**Matching a target maximum zone-centre phonon frequency without LO shift within a set of crystals that contain sulfur**

The target is a maximum zone-centre phonon frequency without LO shift of 330 cm⁻¹ ± 6 cm⁻¹. Among 11 crystals that contain sulfur, candidates are calculated one by one using PBE (SIESTA). Earlier calculations give the volume per atom of each candidate:

| candidate | volume per atom (Å³) |
|---|---|
| FeSeS (Pmn2_1) | 15.3 |
| Mg3TeSeS (Imm2) | 28.4 |
| Sc2SO2 (I4/mmm) | 14.3 |
| GeSb2S4 (I-4m2) | 24.2 |
| Ti4SeS7 (R3m) | 20.1 |
| ZnHgTeS (Pmm2) | 27.3 |
| Na4Mg2CS2 (P4/mmm) | 20.8 |
| NaCrS2 (R-3m) | 18.2 |
| HfWS8 (P422) | 19.4 |
| Nb2SeS (P-6m2) | 17.0 |
| Zn4CdSe4S (R3m) | 23.9 |

Among crystals that contain sulfur, previous calculations indicate that those with a larger volume per atom mostly have a lower maximum zone-centre phonon frequency without LO shift, which is used to select the next candidate.

The first calculation, for NaCrS2, yields 319 cm⁻¹. The value falls short of the target. Nb2SeS, whose volume per atom is smaller at 17.0 Å³, is calculated next. It gives 328 cm⁻¹. The crystal therefore matches the target of 330 cm⁻¹ within tolerance, after two runs.